Using r2SCAN in the unnamed plane-wave code, the density of states near the Fermi level is calculated candidate by candidate until one of the 13 films with (10-11) faces comes within 0.050 states/eV per atom of 1.228 states/eV per atom.

The table below lists the mean nearest-neighbour distance of each candidate, taken from earlier calculations.

| candidate | crystal structure | film | mean nearest-neighbour distance (Å) |
|---|---|---|---|
| Os(10-11) | hcp | 12.5 Å | 2.62 |
| Ti2O(10-11) | – | 11 Å, Ti at the surface | 2.09 |
| HfB2(10-11) | P6/mmm | 10.6 Å | 2.01 |
| Zr13Hf2O10(10-11) | – | 12 Å, Hf at the surface | 2.18 |
| ZrO(10-11) | P-62m | 7.8 Å | 2.12 |
| Ti6NO(10-11) | P-31c | 8.0 Å | 2.04 |
| Ta6Nb(10-11) | R-3 | 8.2 Å | 2.72 |
| Ti8Co2O5(10-11) | – | 11 Å, Co at the surface | 2.05 |
| Ni(10-11) | R-3m | 10.5 Å | 2.42 |
| ZrB2(10-11) | P6/mmm | 8.6 Å | 2.01 |
| Ag2Pd7(10-11) | P-31m | 10.6 Å | 2.71 |
| Ba2Sr7(10-11) | P-3m1 | 10.5 Å | 4.10 |
| Zr(10-11) | – | 10 Å, Zr at the surface | 3.09 |

Earlier results for films with (10-11) faces show that those with a larger mean nearest-neighbour distance mostly have a higher density of states near the Fermi level. This guides the choice of candidates.

First in line is Ba2Sr7(10-11), with a density of states near the Fermi level of 1.534 states/eV per atom. The result exceeds the target. Moving to a smaller mean nearest-neighbour distance, the next candidate is Zr(10-11) (3.09 Å), which gives 1.424 states/eV per atom. Since the value is above the target, a candidate with a smaller mean nearest-neighbour distance is chosen: Ta6Nb(10-11), at 2.72 Å. Its result is 1.199 states/eV per atom. This is the crystal that was looked for, so the search ends here.